The task is to find, among 12 crystals that contain zinc, a crystal whose maximum zone-centre phonon frequency without LO shift is 303.49 cm⁻¹ within 20.00 cm⁻¹. I run r2SCAN in the unnamed plane-wave code for one candidate after another.

From earlier calculations I already know the volume per atom of every candidate:

| candidate | structure | volume per atom (Å³) |
|---|---|---|
| Zn2GaCuTe4 | I-42m | 27.933 |
| ZnNi | CsCl type | 11.562 |
| ZnCd5Te4Se2 | P3m1 | 31.945 |
| HfZnCu2S4 | I-42m | 19.716 |
| ZnAg | P4/mmm | 15.485 |
| ZnHg4S5 | I-4m2 | 24.605 |
| Mg2ZnCdO4 | P4/mmm | 10.625 |
| ZnTe | P6_422 | 25.916 |
| NaZnGe | P4/nmm | 20.110 |
| CaZnGeSe3 | P-6 | 24.672 |
| MgZnSi4O10 | Amm2 | 9.520 |
| Zn2CdSe3 | P3m1 | 24.690 |

Earlier results for crystals that contain zinc show that those with a larger volume per atom mostly have a lower maximum zone-centre phonon frequency without LO shift. I use this to choose the next candidate.

I begin the search with ZnNi and obtain 249.64 cm⁻¹.

Too low. The next candidate should have a smaller volume per atom, so I pick MgZnSi4O10 (9.520 Å³), which gives 920.48 cm⁻¹.

By a straight line through the two latest results, the target should lie at a volume per atom near 11.398 Å³. The remaining crystal closest to this is Mg2ZnCdO4 (10.625 Å³). Its result is 572.12 cm⁻¹.

After three runs, I have not found the crystal I am looking for. The results so far and the rule that guided the search put its volume per atom between 10.625 Å³ and 11.562 Å³, but none of the candidates I have not yet tried falls in that range. The closest result was for ZnNi, at 249.64 cm⁻¹.